Selecting from crystals of space group Amm2 by transverse speed of sound

The task is to find, among 13 crystals of space group Amm2, a crystal with a transverse speed of sound of 3.7 km/s within 0.1 km/s. We use SevenNet-l3i5 in SevenNet and treat the candidates one by one. The starting point is the volume per atom of each candidate, which earlier calculations supply as follows.

| candidate | volume per atom (Å³) |
|---|---|
| In3AuAs3P | 27.6 |
| K4Ag2SbAs | 33.2 |
| Zn3GaNi3Sb | 14.1 |
| Mg14SiAs | 21.9 |
| Zr3NbO8 | 11.6 |
| FeCoB2 | 7.9 |
| K2NbSbO6 | 13.3 |
| V3Mn3Sn2 | 14.6 |
| Sr2HfTiO6 | 13.4 |
| MnFe6Co | 11.4 |
| Hf2Co4Si3Ge | 13.7 |
| TiNbAl4 | 16.1 |
| RbNbSe3 | 28.6 |

The choice of the next candidate follows a trend seen in earlier results for crystals of space group Amm2: a larger volume per atom mostly comes with a lower transverse speed of sound. The search starts with In3AuAs3P. Its transverse speed of sound is 1.8 km/s. Too low a value calls for a smaller volume per atom. With 11.4 Å³, MnFe6Co fits, and its calculation yields 2.7 km/s. Since the result falls short of the target, the next candidate has a smaller volume per atom. We take FeCoB2 (7.9 Å³) and find 3.6 km/s. Here the result agrees with the target of 3.7 km/s, which identifies this crystal as the one sought.